Calculations with rev-vdW-DF2 in CP2K 2026.2 are used to track down the pressure at which the volume per atom of HfC (zinc blende) comes to 14.89 Å³, allowing a margin of 0.06 Å³. Because runs can only be performed at 0, 4, 8 and 12 GPa, the question comes down to choosing among these settings.

At 4 GPa, the opening run comes out at 15.40 Å³.

So far the result is too high. Physics offers a guide here: pressure lowers the volume per atom. Following that hint, the next run uses 8 GPa and yields 15.07 Å³.

Fitting a straight line to the last two points puts the target near 10.2 GPa. At 12 GPa, the nearest setting available, the result is 14.76 Å³.

Settings 8 GPa and 12 GPa sit next to each other in the available range, and the target of 14.89 Å³ falls between their results. Neither is close enough to count, however. The best that can be offered is 12 GPa, which gives 14.76 Å³, together with a linear estimate of about 10.3 GPa for where the target would be reached.